## Finding a crystal with the wanted change in volume per atom among point defects in crystals that contain gallium

Using rVV10 in the unnamed plane-wave code, we go through 11 point defects in crystals that contain gallium one at a time, looking for a change in volume per atom of 1.316 % within 0.100 %. Earlier calculations give us the distance to the site's neighbours of every candidate, listed below.

```
candidate     crystal structure                      defect  mean distance to neighbours (Å)
Ga4Te3S                      Cm  Zn-doped, cell of 32 atoms                           2.6073
GaIn3Se3S                  P3m1  Pb-doped, cell of 32 atoms                           2.8928
GaInSeS                   P-6m2                      25% Pb                           2.9331
Ga3Se2S                    P3m1  Te-doped, cell of 36 atoms                           2.6615
Ga2GeSb2Te7                P3m1  Pb-doped, cell of 48 atoms                           3.1807
AlGa7Se5S3                 P3m1  Ge-doped, cell of 48 atoms                           2.5342
GaGe2SbTe4Se               P3m1  Bi-doped, cell of 36 atoms                           3.1682
GaS                    P6_3/mmc  Sn-doped, cell of 32 atoms                           2.6271
AlGa5In2Se8                P3m1  Si-doped, cell of 64 atoms                           2.4352
Al3Ga5Se4S4                P3m1   P-doped, cell of 48 atoms                           2.3427
GaSe                   P6_3/mmc  Al-doped, cell of 32 atoms                           2.5154
```

The choice is guided by earlier results for point defects in crystals that contain gallium, in which those with a larger distance to the site's neighbours mostly have a larger change in volume per atom. The first candidate, Si-doped AlGa5In2Se8, comes out at -0.121 %. The value is too low. Going to a larger distance to the site's neighbours, the next candidate is Pb-doped GaIn3Se3S at 2.8928 Å, giving 2.371 %. By a linear estimate, the target should sit at a distance to the site's neighbours near 2.6991 Å. So we try Te-doped Ga3Se2S, whose distance to the site's neighbours of 2.6615 Å is closest, and obtain 1.385 %. So this is the crystal we wanted, and the search ends here.